The task is to find, among 14 crystals that contain aluminium, one with a band gap of 1.662 eV to within 0.200 eV. Candidates are calculated one by one with SCAN in VASP. Before these calculations, the structures were relaxed with HSE06. The candidates and their known mean atomic masses are listed here.

```
candidate    structure  mean atomic mass (u)
Lu2ScAlO6         C2/m                    52
ScAlIn2O6         C2/m                    40
AlGa3Ag4Se8         C2                    81
AlCu2BS4           I-4                    37
AlGa3Ag4Te8         C2                   106
NbAlO4        P2_12_12                    31
AlAgS2           I-42d                    50
AlGa3Ag4S8          C2                    58
Sc3AlGa4As8         Pm                    65
AlGaAg2S4          I-4                    55
AlGaAg2S4       P222_1                    55
Y2ScAlO6          C2/m                    35
Ba2AlRuO6        Fm-3m                    50
BaTiAl2O6          R32                    34
```

Within crystals that contain aluminium, earlier work shows that a smaller band gap is mostly found together with a higher mean atomic mass, and candidates are chosen accordingly. The first candidate is AlGa3Ag4Se8, with a band gap of 0.894 eV. The value lies below the target, so Sc3AlGa4As8, whose mean atomic mass of 65 u is lower, is calculated next, giving 0.906 eV. The result falls short of the target. The next candidate is therefore AlGaAg2S4 (I-4), whose mean atomic mass is lower at 55 u, and it yields 1.952 eV. The straight line through the two most recent results meets the target at a mean atomic mass of about 58 u. Nearest of the rest is AlGa3Ag4S8, at 58 u, with a result of 1.667 eV. This crystal meets the target within the tolerance and is the one sought, found after four runs.